The aim was to find, among 10 crystals that contain copper, one whose formation energy is -0.0876 eV/atom to within 0.0200 eV/atom. I used r2SCAN in VASP 6.6.1 and calculated one candidate at a time. Values of the mean nearest-neighbour distance from earlier calculations are available for all candidates. They are listed here.

```
candidate	structure	mean nearest-neighbour distance (Å)
Al8Cu3Ag	C222	2.5307
TlCu2BSe4	I-4	2.2520
AlCu3	Pmmn	2.5492
GaInCu2O4	C2/m	1.9023
Mg2CuGe	F-43m	2.8027
ZnCu2SiTe4	Aem2	2.5446
CuSbS2	Pnma	2.3292
Cu2HgI4	I-42m	2.6474
Cu2AgGe	Heusler	2.6416
TiCu	WC type	2.6971
```

Among crystals that contain copper, earlier results show that those with a larger mean nearest-neighbour distance mostly have a higher formation energy. I used this to guide the choice.

A first run for CuSbS2 gives -0.3291 eV/atom.

That is too low, so I turned next to a crystal with a larger mean nearest-neighbour distance: Al8Cu3Ag, whose mean nearest-neighbour distance is 2.5307 Å. It gives -0.0805 eV/atom.

This is the crystal sought, with a value that matches -0.0876 eV/atom within the tolerance.